### Finding a crystal among crystals of space group C2 that has the wanted band gap

Question: which of 11 crystals of space group C2 reaches a band gap of 1.95 eV, to within 0.20 eV? Candidates are run one after another with r2SCAN in the unnamed code.

Here is the formation energy for each candidate, taken from earlier calculations.

```
candidate,formation energy (eV/atom)
In2Cu2Se3S,-0.5817
Al2Cu2SeS3,-0.9273
YScTa2O8,-3.4861
HfTiGa2As2,-0.5627
Si3SnO8,-2.6121
AlAgSiTe2Se2,-0.4562
MgZn3Se2S2,-1.0687
TiC3O8,-1.4818
AlGaP2O8,-2.5796
TiSi2GeO8,-2.7205
Ti4Ni3Si3Ge2,-0.3416
```

Since earlier results for crystals of space group C2 show a higher formation energy mostly going with a smaller band gap, the search follows that pattern when choosing candidates.

The first candidate is MgZn3Se2S2, with a band gap of 2.53 eV. The result is above the target, so the next candidate should have a higher formation energy. In2Cu2Se3S, with -0.5817 eV/atom, comes out at 0.15 eV. Drawing a straight line through the last two points, the target should sit near a formation energy of -0.9500 eV/atom. Al2Cu2SeS3 is nearest among those left, with -0.9273 eV/atom, and comes out at 2.02 eV. That fits, so the search stops with this crystal.